### Exercise: tuning the density of Ba2TaRuO6 (P4/mmm) through the strain along [100] under uniaxial stress

The density of Ba2TaRuO6 (P4/mmm) depends on the strain along [100] under uniaxial stress. We look for the strain along [100] under uniaxial stress at which it equals 8.17 g/cm³, within 0.01 g/cm³. All runs use r2SCAN in VASP. The calculations are limited to the settings -3, -2, -1 and 0 %.

We begin at 0 %. The result is 8.07 g/cm³. Physics helps here: stretching a crystal usually lowers its density. The current value is too low. So we move to −1 %. Its result is 8.11 g/cm³. The direction is correct. The step was too small, so we try −2 %. This gives 8.14 g/cm³. A linear estimate from the last two runs gives about −3.0 %. The nearest setting we can use is −3 %. There the value is 8.17 g/cm³. This is within the tolerance. The search ends here.

The table that follows repeats each run described above. The runs are given in the order in which they were made.

```
strain (%)	density (g/cm³)
0	8.07
-1	8.11
-2	8.14
-3	8.17
```